At what strain along [001] under uniaxial stress does the volume per atom of La2Si2O7 (Fd-3m) reach 11.215 Å³, to within 0.005 Å³? This is answered with a series of r2SCAN+rVV10 calculations in the unnamed plane-wave code. Runs are possible at -2.4, -1.6, -0.8 and 0 % and at no other setting.

We start at 0 %, which gives 11.278 Å³. At this point the result is too high. It is known that stretching a crystal usually gives it more volume, so the search moves to −1.6 %, obtaining 11.215 Å³. With this value inside the tolerance, the workflow finishes.